## Si7Ge (Cmm2): pressure needed for a given lattice parameter a

For Si7Ge (Cmm2), the question is which pressure gives a lattice parameter a of 3.8646 Å within 0.0030 Å. Each run is a PBE calculation in CP2K. The entries for this crystal cover 0, 1.5, 3 and 4.5 GPa and no other settings.

At 0 GPa, the starting point, the result is 3.8849 Å. So far the value is too high. It is known that pressure usually shortens the lattice parameters. Accordingly 1.5 GPa is tried next and yields 3.8641 Å. The result meets the target of 3.8646 Å within the tolerance. The search is complete. Interpolation between the runs puts the exact value of 3.8646 Å at about 1.46 GPa.